Here the biaxial strain in the (0001) plane is varied until the in-plane stress of Si2Ge (P-3m1) lies within 0.30 GPa of 2.62 GPa. Every run uses SevenNet-0 and the program SevenNet. Only the settings -2, -1, +1 and +2 % can be computed. Intermediate values are not available.

Starting at −2 %, the result is −3.16 GPa. Our value is too low at this stage. Since more stretching needs more tensile stress, the next setting to try is −1 %, and it gives −1.52 GPa.

The direction was correct but the distance too small, so +1 % comes next, giving 1.42 GPa. A linear estimate from the last two runs puts the target at roughly +1.8 %. The nearest setting we can use is +2 %, and there the result is 2.78 GPa. This lies within the tolerance, so we are finished after four runs.